Searching crystals that contain tellurium for a target longitudinal speed of sound

To determine which of 12 crystals that contain tellurium has a longitudinal speed of sound of 3.37 km/s (tolerance 0.06 km/s), successive Stillinger-Weber calculations were performed in LAMMPS, one candidate at a time. The candidates and their known mean atomic masses are listed in the table below.

```
candidate      structure  mean atomic mass (u)
Cd4HgTe4Se           R3m                123.96
Zn4TeSeS2           P3m1                 66.53
ZnCd3HgTe5            Cm                124.12
Zn4TeSe2S          P-42m                 72.39
Zn2Cd4Te4SeS          C2                100.15
Cd5Te2Se2S           R3m                100.73
ZnCd3Te2Se2         Amm2                101.97
Cd6TeSe3S2          P3m1                 91.92
Cd2Hg2Te3Se         P3m1                135.97
Cd5Hg2Te6Se         Imm2                129.13
Cd3Hg3Te2SeS3       P31m                114.11
Cd3HgTe2S2            Cm                107.14
```

The selection relied on a trend seen in earlier results for crystals that contain tellurium, in which a higher mean atomic mass usually accompanies a lower longitudinal speed of sound. We began with Cd2Hg2Te3Se, for which the longitudinal speed of sound was calculated to be 3.14 km/s. The result lies below the target. The next candidate, Cd5Hg2Te6Se, has a lower mean atomic mass (129.13 u) and gave 3.27 km/s. Joining the last two results by a straight line gives a mean atomic mass of approximately 123.87 u for the target. The candidate nearest to this, Cd4HgTe4Se (123.96 u), returned 3.37 km/s. This crystal thus satisfies the target of 3.37 km/s and concludes the search.